## Target band gap among crystals that contain manganese

Here I try to find, out of 15 crystals that contain manganese, one whose band gap is 2.59 eV within 0.20 eV. Each candidate is calculated separately with HSE06 in VASP. The calculations start from structures previously relaxed with PBE. The mean atomic mass of each candidate is already known and is listed below.

| candidate | mean atomic mass (u) |
|---|---|
| MnSe (NiAs type) | 67 |
| MnCdTe2 (R3m) | 106 |
| MnO2 (fluorite) | 29 |
| MnCdTe2 (P4/mmm) | 106 |
| K2MnTe2 (Ibam) | 78 |
| NaMn2InS4 (I-42m) | 47 |
| MnAs2O6 (P-31m) | 33 |
| Mn2TeO (P-6m2) | 63 |
| Mn4AlCuSe8 (F-43m) | 67 |
| MnPtSb (half-Heusler) | 124 |
| CaMn2Sb2 (P-3m1) | 79 |
| MnH4BrClO2 (Cm) | 23 |
| MgMn3F8 (Immm) | 28 |
| MnCrSe2 (P4/mmm) | 66 |
| Li2V3MnO8 (R3m) | 25 |

My choice was guided by earlier results for crystals that contain manganese. In these, a higher mean atomic mass mostly comes with a smaller band gap. Starting with MnPtSb, I obtain a band gap of 0.00 eV. Since the value is below the target, I choose K2MnTe2, whose mean atomic mass is lower at 78 u. Its result is 2.58 eV. This crystal meets the target of 2.59 eV, which ends the search.